**Finding a crystal with a set Debye temperature among crystals that contain zinc**

Which of these 14 crystals that contain zinc has a Debye temperature of 206.2 K, to within 8.0 K? We work through them one at a time with PBEsol in VASP.

The table below lists the mean atomic mass of each candidate, which is already known.

```json
[
  {"candidate": "ZnCdNiSn", "structure": "P3m1", "mean atomic mass (u)": 89},
  {"candidate": "ZnHg2S3", "structure": "I-4m2", "mean atomic mass (u)": 94},
  {"candidate": "Zn3CdSe4", "structure": "Cm", "mean atomic mass (u)": 78},
  {"candidate": "ZnSnAs2", "structure": "I-42d", "mean atomic mass (u)": 83},
  {"candidate": "ZnCd3Se4", "structure": "Pm", "mean atomic mass (u)": 90},
  {"candidate": "ZnBeTe2", "structure": "P-4m2", "mean atomic mass (u)": 82},
  {"candidate": "Y4MgZnS8", "structure": "F-43m", "mean atomic mass (u)": 50},
  {"candidate": "ZnWO4", "structure": "P2/c", "mean atomic mass (u)": 52},
  {"candidate": "Zn2CdHgS4", "structure": "Cm", "mean atomic mass (u)": 72},
  {"candidate": "ZnAlSbTe", "structure": "R3m", "mean atomic mass (u)": 85},
  {"candidate": "Mg2ZnCdTe4", "structure": "Cm", "mean atomic mass (u)": 92},
  {"candidate": "Zn4TeSe3", "structure": "Pmm2", "mean atomic mass (u)": 78},
  {"candidate": "Mg2ZnCdS4", "structure": "P3m1", "mean atomic mass (u)": 44},
  {"candidate": "Zn2Ni6C", "structure": "Fm-3m", "mean atomic mass (u)": 55}
]
```

To pick candidates we lean on earlier results for crystals that contain zinc: those with a higher mean atomic mass mostly have a lower Debye temperature.

We start with Zn2Ni6C, which gives 476.2 K. That is too high, so next we take a crystal with a higher mean atomic mass: ZnHg2S3, whose mean atomic mass is 94 u. It gives 203.8 K. Target reached: ZnHg2S3 comes out at 203.8 K, close enough to 206.2 K.